## The Sommerfeld coefficient across crystals of space group P6_3/mmc: locating a target value

Sequential PBEsol+DMFT calculations in w2dynamics are used to identify, among 14 crystals of space group P6_3/mmc, a crystal with a Sommerfeld coefficient of 12.2 mJ/(K²·mol of atoms) within 0.8 mJ/(K²·mol of atoms). All structures had been relaxed with PBEsol prior to these calculations. The calculations assume a paramagnet at 600 K. For each candidate, the maximum instantaneous d-shell moment is available from earlier calculations and is given in the table below.

| candidate | max. instantaneous moment of a d shell (μB) |
|---|---|
| Co2Si | 1.4 |
| VCuO2 | 1.8 |
| InNi3 | 1.0 |
| Mn3Si | 2.2 |
| PdCN2 | 1.1 |
| Mn3Ge | 2.4 |
| BaNiSe3 | 1.0 |
| MnCrGe | 2.2 |
| TiIn3C3 | 1.5 |
| Fe3Ge | 2.1 |
| Mn3Ir | 2.1 |
| CsNbCl3 | 1.7 |
| GaFe3 | 2.2 |
| Mn3Ga | 2.4 |

Candidates are ordered using a trend found earlier for crystals of space group P6_3/mmc, in which a larger maximum instantaneous d-shell moment mostly goes with a larger Sommerfeld coefficient. The first calculation, for BaNiSe3, yields 2.0 mJ/(K²·mol of atoms). The result is too low. Next is a crystal with a larger maximum instantaneous d-shell moment: CsNbCl3, with 1.7 μB. It gives 1.3 mJ/(K²·mol of atoms). The rule of thumb fails for CsNbCl3, showing that maximum instantaneous d-shell moment is an incomplete guide. Further candidates are evaluated. Since the value is too low, we move to a larger maximum instantaneous d-shell moment and calculate Mn3Ga (2.4 μB), which yields 20.2 mJ/(K²·mol of atoms). The next candidate, VCuO2, has a smaller maximum instantaneous d-shell moment of 1.8 μB, chosen because the last result was too high. Its result is 3.5 mJ/(K²·mol of atoms). The last value lies below the target. Moving to a larger maximum instantaneous d-shell moment, Mn3Si (2.2 μB) is calculated, and 12.2 mJ/(K²·mol of atoms) is obtained. This crystal is therefore identified as the one sought, and no further candidates are examined.